## Crystals that contain oxygen screened for a target Debye temperature

The question is this. Which of 9 crystals that contain oxygen has a Debye temperature of 484.11 K, within 4.00 K? The Debye temperature is calculated for one candidate at a time, with MACE-MPA-0 in MACE. The table gives the mean atomic mass of each candidate. These values are known in advance.

| candidate | mean atomic mass (u) |
|---|---|
| SrCaRu2O6 (Fm-3m) | 42.58 |
| Sc2AlBiO6 (R32) | 42.19 |
| Y2O3 (Ia-3) | 45.16 |
| In4AgAu3O8 (Imm2) | 80.38 |
| Zr4H7O (P-43m) | 32.33 |
| SrZrSeO2 (P4/mmm) | 57.96 |
| HfCoO3 (R3c) | 57.08 |
| Si2GeO6 (C2) | 24.98 |
| Mg2Zn3O5 (Cm) | 32.47 |

We draw on earlier results for crystals that contain oxygen. In these, a higher mean atomic mass usually comes with a lower Debye temperature. The search is guided accordingly. A first calculation, for Sc2AlBiO6, gives a Debye temperature of 369.55 K. This is too low. The next candidate should have a lower mean atomic mass. We take Zr4H7O, with a mean atomic mass of 32.33 u. It gives 462.42 K. The result lies below the target. We therefore turn to a crystal with a lower mean atomic mass: Si2GeO6, at 24.98 u. Its value is 485.05 K. The result matches the target of 484.11 K. This crystal is the one sought.